This entry tracks a search for the biaxial strain in the (0001) plane that brings the maximum zone-centre phonon frequency without LO shift of InBSbN (P3m1) to 837.7 cm⁻¹, within 0.6 cm⁻¹, using r2SCAN calculations in VASP 6.6.1. Calculations are available only at the following settings: -1.2, 0, +1.2 and +2.4 %.

At 0 %, the starting point, the result is 842.1 cm⁻¹. Too high so far, and one point is not enough to choose a direction. The second run, at −1.2 %, gives 846.7 cm⁻¹. A straight-line estimate through the last two runs lands at about +1.1 %. Since +1.2 % is the nearest available setting, that was run next, giving 837.8 cm⁻¹. At +1.2 % the result is 837.8 cm⁻¹, close enough to 837.7 cm⁻¹. The search took three runs.